To find the biaxial strain in the (001) plane giving SiGeO4 (Cmmm) a volume per atom of 8.231 Å³ (tolerance 0.030 Å³), a series of LDA calculations was run in the unnamed code. Permitted settings for the runs: -1.5, 0, +1.5 and +3 %.

A first calculation at 0 % yields 8.388 Å³. So far the value is too high. It is known that stretching a crystal usually gives it more volume. The next setting is therefore -1.5 %, which gives 8.213 Å³. The result is within the tolerance, so no further runs are needed. Total: two runs.